Worked problem: a target formation energy among crystals that contain aluminium

The task is to find, among 11 crystals that contain aluminium, one with a formation energy of -0.46 eV/atom within 0.08 eV/atom. Each candidate is calculated in turn with PBE in Quantum ESPRESSO 7.5.

Known volumes per atom of the candidates, from earlier calculations, are listed below.

| candidate | structure | volume per atom (Å³) |
|---|---|---|
| Ta2NbAlCN3 | Pmm2 | 10.5 |
| Al2NiCu4 | R3m | 12.7 |
| Al2InP3 | Cmc2_1 | 22.5 |
| Al2GaInN4 | P3m1 | 12.2 |
| AlCo | WC type | 12.3 |
| NbAlO4 | P-4m2 | 10.1 |
| Al3NiRu2 | P-3m1 | 13.0 |
| LiAl2Ir | Heusler | 13.8 |
| Al2GaInS6 | R3 | 19.1 |
| SrAl2SnO6 | P4/mmm | 10.6 |
| Zr4AlCdC2 | P-6m2 | 17.9 |

To choose the next candidate, use the trend seen earlier for crystals that contain aluminium: those with a larger volume per atom mostly have a higher formation energy.

The search begins with Al2GaInS6, which gives -0.76 eV/atom. Too low. Next is Al2InP3, chosen for its larger volume per atom of 22.5 Å³, and it gives -0.50 eV/atom. That matches the target of -0.46 eV/atom, and the search stops after two runs.